This search looks among 9 crystals that contain indium for a density of states near the Fermi level of 0.323 states/eV per atom within 0.010 states/eV per atom. Candidates are taken one by one, and each is calculated with PBEsol in VASP. For each candidate, the mean nearest-neighbour distance is available from earlier calculations:

```
candidate,structure,mean nearest-neighbour distance (Å)
InPbSe2,P4/mmm,2.985
In6Sn,C2/m,3.197
In3Ag3SnSb,Pmm2,2.894
Ga2InSbN2,Imm2,2.149
In3Cu,I4/mmm,3.096
NaInO,P4/mmm,2.271
InAgS2,P3m1,2.453
In2Ni2Ag,P3m1,2.561
Zr2InC,P6_3/mmc,2.501
```

The choice is guided by earlier results for crystals that contain indium, in which a larger mean nearest-neighbour distance mostly goes with a higher density of states near the Fermi level.

The search begins with InAgS2, for which the density of states near the Fermi level is 0.177 states/eV per atom. Because the last result is too low, the next choice is InPbSe2, a crystal with a larger mean nearest-neighbour distance (2.985 Å). It gives 0.320 states/eV per atom. With this result inside the tolerance, the search stops here, after two runs.